Among 8 crystals that contain silicon, a crystal with a density of 7.51 g/cm³, to within 0.20 g/cm³, was sought. Candidates were calculated one after another with PET-OMAD-S, using UPET 0.3.1. The candidates are listed below together with their mean atomic mass, which was known in advance.

| candidate | structure | mean atomic mass (u) |
|---|---|---|
| CoNiMoSi3 | R3m | 50 |
| PtWSi | Pnma | 136 |
| SiGe2Sn2Pb3 | Fmm2 | 129 |
| Mg6SiTe2C | Fm-3m | 44 |
| PdRuSi2 | P2_1 | 66 |
| Si2Ge3Sn | P3m1 | 65 |
| Si7C | Amm2 | 26 |
| TiSiC2 | P6_3mc | 25 |

Earlier results for crystals that contain silicon showed that those with a higher mean atomic mass mostly had a higher density, and this guided the choice of candidates. The search began with Si7C, which gave a density of 2.51 g/cm³. The value lay below the target, so the search moved to a higher mean atomic mass. For PdRuSi2, with 66 u, the calculation gave 8.37 g/cm³. By a linear estimate from the two latest results, the target corresponds to a mean atomic mass of about 60 u. The closest remaining candidate, Si2Ge3Sn at 65 u, yielded 4.63 g/cm³. After three runs, the search was closed without a result. The rule that guided it, applied to the values already obtained, called for a mean atomic mass between 65 u and 66 u. No candidate that remained untried fell within these bounds, and the nearest value found was 8.37 g/cm³, for PdRuSi2.